## The lattice parameter c of SnO2 (rutile) as a function of share of Sn replaced by Si

The question for SnO2 (rutile) is at which share of Sn replaced by Si its lattice parameter c reaches 2.8959 Å, within 0.0300 Å. We answer it with PET-OMAD-S calculations in UPET. It is worth keeping in mind that the runs are limited to a fixed set of settings, namely 0, 25, 50, 75 and 100 %.

Our first run is at 50 %. It gives 2.9551 Å. Too high, then. To learn which way to go, a second run is made at 25 %, and it gives 3.0819 Å. The last step went the wrong way, so the next run is at 75 %, on the other side. It gives 2.8289 Å. Since 50 % and 75 % are adjacent settings and the target of 2.8959 Å lies between their results, the search cannot be refined any further. Neither result is within the tolerance. We report 50 % as the closer one, with 2.9551 Å. Drawing a straight line between the two results, the target would be reached at about 62 %.